## ZnTe (wurtzite): share of Zn replaced by Cd required for a specified band gap

This search looks for the share of Zn replaced by Cd that brings the band gap of ZnTe (wurtzite) to 1.771 eV, to within 0.030 eV, using G0W0@r2SCAN calculations in VASP. The crystal structures were relaxed beforehand with a different method, r2SCAN. Calculations can be performed at 0, 16.7, 66.7, 83.3 and 100 % only.

Starting at 16.7 %, the run returns 2.294 eV. With one result too high and no direction known, the next run goes to 66.7 %. It gives 1.903 eV. The linear estimate from the last two runs is about 84 %. The run at 83.3 %, the closest available setting, gives 1.763 eV. The target is met at 83.3 %, with 1.763 eV. This took three runs.